Among 15 crystals that contain calcium, which one has a band gap of 3.01 eV? The tolerance is 0.10 eV. Candidates are calculated one after another with r2SCAN in the unnamed code. Earlier calculations provide one formation energy per candidate. The table lists these values.

```
candidate,structure,formation energy (eV/atom)
CaNiH3,cubic perovskite,-0.5194
BaCaSn2O6,Amm2,-2.4013
CaZnSi2O6,C2/c,-2.8736
CaZnBiF,P4/nmm,-1.7735
CaHgSO,P6_3mc,-1.5781
Ca3VSe4,Pm-3m,-1.9058
CaLiMg3B3N6,R-3m,-1.0469
Ba4CaO5,I4/m,-2.7940
RbCa2Nb3O10,P4/mmm,-3.0143
Sr2CaMgCu4Sb4,C2/m,-0.6566
BaCaW2S8,I-4,-1.1575
CaNbO3,cubic perovskite,-2.9692
CaInAgSe3,Cm,-1.0002
Sr2CaTi3O9,P4/mmm,-3.4334
BaCaHfTiO6,F-43m,-3.4636
```

Among crystals that contain calcium, a higher formation energy mostly goes with a smaller band gap. The search uses this rule to choose the next candidate.

The search begins with BaCaSn2O6, which gives a band gap of 1.96 eV. This is too low. A crystal with a lower formation energy is next: RbCa2Nb3O10, with -3.0143 eV/atom. It gives 2.09 eV. The target is higher than this result. A candidate with a lower formation energy is therefore chosen. BaCaHfTiO6, at -3.4636 eV/atom, gives 2.98 eV. This is the crystal that was looked for. No further candidates need to be checked.